Share of Ni replaced by Co as a control on the net spin moment per atom of LaZnNi4 (P-6m2)

This section traces a search for the share of Ni replaced by Co at which the net spin moment per atom of LaZnNi4 (P-6m2) equals 0.15 μB, within 0.03 μB, based on PBEsol calculations performed in Quantum ESPRESSO. Calculations are available only at the following settings: 12.5, 50, 75 and 100 %.

At 75 %, the initial run returns 0.61 μB. Being above the target, this result calls for a second run to fix the direction. At 12.5 %, the value is 0.15 μB. This meets the target of 0.15 μB within the tolerance, which concludes the search after two runs.